Selection of a crystal with a prescribed elastic constant C12 from crystals of space group I-4m2

The question considered is which of 12 crystals of space group I-4m2 reaches an elastic constant C12 of 39.4 GPa, with a tolerance of 2.0 GPa. The elastic constant C12 is computed candidate by candidate, with LDA in CP2K. For reference, the formation energies of the candidates, taken from earlier calculations, are as follows.

```
candidate	formation energy (eV/atom)
GaIn2Sb3	-0.11
In2BSb3	0.27
AlGa2P3	-0.50
AlB2AsP2	-0.20
GaIn2Sb2P	-0.13
Sc2AlN3	-1.85
GaIn2As2P	-0.24
In3As2P	-0.21
GaIn2Bi2P	-0.02
Cd5Se2S3	-0.61
ScBSe3	-0.72
Si2PbC3	0.43
```

The search draws on a tendency seen in earlier results for crystals of space group I-4m2, where those with a higher formation energy mostly have a lower elastic constant C12.

Calculated first, Si2PbC3 has an elastic constant C12 of 32.5 GPa. Since the result is below target, GaIn2Bi2P is chosen for its lower formation energy of -0.02 eV/atom. It gives 28.1 GPa. The result for GaIn2Bi2P moved away from the target, contrary to the rule of thumb. The formation energy therefore does not determine the outcome alone. Since the result is below target, GaIn2As2P is chosen for its lower formation energy of -0.24 eV/atom. It gives 29.1 GPa. Too low, so the search moves to a lower formation energy. AlGa2P3, with -0.50 eV/atom, gives 33.3 GPa. A straight line through the last two results puts the target at a formation energy of about -0.88 eV/atom. Of the remaining candidates, ScBSe3 comes nearest (-0.72 eV/atom) and gives 95.3 GPa. A linear estimate from the last two results places the target near a formation energy of -0.52 eV/atom. The closest remaining candidate is Cd5Se2S3, at -0.61 eV/atom, which yields 38.6 GPa. This crystal is the one that was sought, and the search ends here.